At which biaxial strain in the plane normal to [111] does the energy above the undeformed crystal of Ge (diamond) reach 7.5 meV/atom, within 0.8 meV/atom? We answer this with r2SCAN calculations in the unnamed code. We can run calculations only at -2.5, -2.08, -1.67, -1.25 and -0.42 %.

The first run, at -0.42 %, gives 0.5 meV/atom. The current result is too low, and the energy rises as the crystal is deformed further. The next run therefore uses -1.25 % and yields 4.1 meV/atom.

The direction is right, the step too small. A run further on, at -1.67 %, yields 7.5 meV/atom. That is within the tolerance, which ends the search after three runs.